I wanted to find the volume per atom at which Ta (bcc) has a pressure of 18 GPa (tolerance 2 GPa), so I ran VASP with revPBE at several settings. I can't choose the setting freely. The runs can be done at 17.066, 17.808, 19.292, 20.034 and 20.776 Å³ and at no other values.

The first calculation was at 17.808 Å³. It came out at 8 GPa.

The last result was too low, and since a smaller volume means a higher pressure, 17.066 Å³ was the sensible next setting. That run gave 18 GPa. This meets the target of 18 GPa within the tolerance, and I ended the search after two runs.